At which pressure does Cd3Hg3Te5S (Pmmm) reach a lattice parameter c of 12.5353 Å, within 0.0200 Å? This is determined by calculations with r2SCAN in the unnamed plane-wave code. The data set contains runs at 0, 1.5, 3 and 6 GPa and at no other settings.

The first run, at 6 GPa, gives 12.3660 Å.

The current value is too low. Since pressure usually shortens the lattice parameters, the next setting is 3 GPa, which gives 12.5214 Å. The result matches 12.5353 Å within the tolerance. The search ends after two runs.